The question was which of 12 crystals of space group Pmm2 had a longitudinal speed of sound of 3.0 km/s, within 0.1 km/s. The longitudinal speed of sound was calculated for one candidate at a time with MACE-MPA-0 in MACE 0.3.16. The following table gives the known mean atomic mass of each candidate.

| candidate | mean atomic mass (u) |
|---|---|
| SiGeSnPb2C3 | 83.73 |
| CeAuBiSb | 166.96 |
| NiCu2Ir | 94.50 |
| CoNi6Pd | 64.69 |
| Fe3Ni4Pd4Pt | 85.26 |
| Ba2LaCu2BiO7 | 66.28 |
| NaLiTa2O6 | 48.78 |
| Cu3Ag3Sn2 | 93.96 |
| In3Cu3Sb2 | 97.33 |
| Al2In2SbAs2P | 73.27 |
| NbPtIrW | 166.01 |
| FeCoNi2 | 58.04 |

Among crystals of space group Pmm2, a higher mean atomic mass had mostly gone with a lower longitudinal speed of sound in earlier results. The choice was guided by this.

The first candidate was NaLiTa2O6, whose longitudinal speed of sound came out as 6.1 km/s. The value lay above the target, so NbPtIrW, with a higher mean atomic mass (166.01 u), followed. It gave 5.2 km/s. A candidate with a higher mean atomic mass was needed because the result was too high. CeAuBiSb, with 166.96 u, gave 3.1 km/s. As this crystal met the target of 3.0 km/s, it was taken as the result of the search.